Determination of the share of Nb replaced by Ta at which NbW (Amm2) attains a specified density

A value of the share of Nb replaced by Ta is sought for which NbW (Amm2) has a density of 13.3 g/cm³, within 0.2 g/cm³. The density is calculated with PET-OMat-S using UPET 0.3.1. Only the settings 0, 16.7, 66.7, 83.3 and 100 % can be used for runs.

The initial run is carried out at 66.7 % and gives 16.3 g/cm³.

The value is above the target, and the direction of change is not yet known, so 0 % is tried next. It gives 13.4 g/cm³.

The result agrees with the target, 13.3 g/cm³, to within the tolerance. The search is therefore stopped.